The aim is to identify the share of Co replaced by Ni for which the longitudinal speed of sound of Ti2CoW (P4/mmm) equals 5.203 km/s to within 0.006 km/s. This is addressed by calculations with the unnamed code at the r2SCAN level. Runs can be carried out at 0, 33.3, 66.7 and 100 % and at no other settings.

The initial run is performed at 66.7 % and gives 5.254 km/s. With the value too high and the direction of change not yet known, a second setting, 100 %, is tried. This gives 5.201 km/s. This is within the tolerance of the target, 5.203 km/s, and the search was ended after two runs.